Among 12 crystals of space group Cm, a crystal is sought whose Young's modulus is 222.7 GPa, to within 9.0 GPa. For this purpose the Young's modulus is calculated candidate by candidate with PET-MAD-S 1.6 using UPET.

The volume per atom of each candidate is known from earlier calculations and is listed in the table below.

| candidate | volume per atom (Å³) |
|---|---|
| Si5Ge4PbC2 | 18.671 |
| AlIn5As2N4 | 18.004 |
| Si3Ge7 | 21.989 |
| Zn2AlAgSeS3 | 21.166 |
| ZrHf2TiN4 | 11.289 |
| Ge2SnC3 | 13.307 |
| TiTa2VSi8 | 14.031 |
| HfTiTaVSi8 | 14.418 |
| AlIn5AsPN4 | 17.689 |
| AlGa5SbP5 | 21.587 |
| Al5SbAs3P | 23.614 |
| Al2Ga3In3Sb8 | 31.305 |

In earlier results for crystals of space group Cm, the Young's modulus mostly falls as the volume per atom rises, a larger volume per atom going with a lower Young's modulus. This trend guides the selection. The search begins with AlIn5AsPN4, and its Young's modulus is found to be 114.9 GPa. A crystal with a smaller volume per atom is needed because the last value is too low. The choice falls on ZrHf2TiN4 (volume per atom 11.289 Å³), which gives 337.6 GPa. A linear estimate from the last two results puts the target at a volume per atom of about 14.591 Å³. The closest remaining candidate is HfTiTaVSi8 (14.418 Å³), for which 227.8 GPa is obtained. The target of 222.7 GPa is met within the tolerance, and the search among the crystals ends here.